Which biaxial strain in the (001) plane gives AlSb (zinc blende) a density of 4.082 g/cm³? A result within 0.008 g/cm³ counts as a hit. Runs are made with PBEsol in GPAW 26.7.0. The calculations can be done only at 0, +1.5, +3 and +4.5 %.

A first run at 0 % gives 4.243 g/cm³. The result so far is too high. We know that stretching a crystal usually lowers its density. So the next run uses +1.5 %. It gives 4.182 g/cm³. Draw a straight line through the last two results. It meets the target near +4.0 %. The closest setting we can use is +4.5 %, which gives 4.079 g/cm³. The result agrees with 4.082 g/cm³ within the tolerance. The search ends after three runs.

Here are all of these runs in one table. The first row is the earliest run.

\begin{tabular}{lr}
\hline
strain (\%) & density (g/cm³) \\
\hline
0 & 4.243 \\
1.5 & 4.182 \\
4.5 & 4.079 \\
\hline
\end{tabular}